To identify a crystal with an effective electron mass of 0.220 mₑ (tolerance 0.020 mₑ) among 9 crystals that contain gallium, HISS calculations were run in the unnamed code for one candidate at a time. The band gap of each candidate, known from earlier calculations, is listed below.

| candidate | band gap (eV) |
|---|---|
| LuGaO3 (R-3c) | 6.9 |
| Al2Ga4P3N3 (P3m1) | 0.6 |
| Al2GaIn2As5 (R3m) | 1.4 |
| AlGa2Cu3O6 (C2/m) | 3.8 |
| LiGaSe2 (I-42d) | 3.7 |
| Ga2CuAgTe2SeS (P1) | 1.8 |
| Sc2Ga2InN5 (C2/m) | 3.8 |
| Al2GaIn2N5 (R3m) | 2.7 |
| Al2GaIn2P5 (R3m) | 2.2 |

Candidates were selected using the trend found earlier for crystals that contain gallium: a larger band gap mostly came with a larger effective electron mass.

For LiGaSe2, the first crystal calculated, the result was 0.261 mₑ. The next candidate, Al2GaIn2N5, was chosen for its smaller band gap of 2.7 eV, because the previous value was too high. It gave 0.239 mₑ. This value agreed with the target of 0.220 mₑ within the tolerance, and the crystal was taken as the one sought.